The aim is to find the thickness of a hydrogen-capped film with (111) faces that brings the band gap of C (diamond) to 2.89 eV, to within 0.01 eV. Calculations use PBEsol in GPAW 26.7.0. Any run has to use one of 6.2, 10.3, 14.4 and 18.5 Å.

At 10.3 Å, the first result is 2.79 eV. Since the result falls short and a single run cannot show the direction, we probe 6.2 Å. The result is 2.89 eV. That is close enough to the target of 2.89 eV, and the search stops here.